### Which of the crystals of space group P4/mmm that contain palladium has the wanted elastic constant C11

We search 13 crystals of space group P4/mmm that contain palladium for an elastic constant C11 of 92.1 GPa, within 9.0 GPa, calculating one candidate at a time with PET-OMat-S in UPET 0.3.1. Known from earlier work, the volume per atom of each candidate is shown below.

| candidate | volume per atom (Å³) |
|---|---|
| BaPd2Sb2 | 25.9 |
| Zn2NiPd | 13.2 |
| Al4PdIr | 17.5 |
| InPd2Sb | 18.9 |
| FeAgPd6 | 15.3 |
| NiPd2Sn | 15.4 |
| PdPtW6 | 15.9 |
| La2ZnPd | 25.9 |
| Ta6PdPt | 17.4 |
| In4CuPd | 22.2 |
| Cr2CoPd | 12.2 |
| Fe4CoPd5 | 13.7 |
| CoNi6Pd | 11.4 |

The choice of candidate follows a pattern seen earlier for crystals of space group P4/mmm that contain palladium. Where the volume per atom is larger, the elastic constant C11 is mostly lower.

The calculation for CoNi6Pd, the first candidate, gives 264.8 GPa. The last value is too high. A larger volume per atom points to InPd2Sb, at 18.9 Å³, which gives 129.9 GPa. Based on a straight line through the last two values, the target lies at a volume per atom of approximately 21.0 Å³. The closest candidate not yet calculated is In4CuPd, at 22.2 Å³, and its result is 90.1 GPa. Its value matches the target of 92.1 GPa within the tolerance, so this is the crystal the search looked for.